# Finding the pressure that gives W2Mo2SeS7 (P3m1) a chosen volume per atom

This example asks at which pressure the volume per atom of W2Mo2SeS7 (P3m1) equals 17.99 Å³, to within 0.04 Å³. We answer it by calculations in Quantum ESPRESSO with rev-vdW-DF2. Calculations are available only at the following settings: 0, 0.5, 1, 1.5 and 2 GPa.

We start at 0 GPa and obtain 18.26 Å³. The value so far is too high. Since pressure lowers the volume per atom, the next setting should lie on the side this indicates, so we try 1 GPa. It gives 17.88 Å³.

If we draw a straight line through the last two results, it meets the target near 0.71 GPa. We run at 0.5 GPa, the closest setting available, and obtain 18.06 Å³. The target of 17.99 Å³ lies between the results for 0.5 GPa and 1 GPa, which are neighbouring settings, but neither result is within the tolerance. The closer of the two is 0.5 GPa, at 18.06 Å³. A straight line between the two results reaches the target at about 0.69 GPa.

The following table gathers every run from this section, in the order in which it was performed.

| pressure (GPa) | volume per atom (Å³) |
|---|---|
| 0 | 18.26 |
| 1 | 17.88 |
| 0.5 | 18.06 |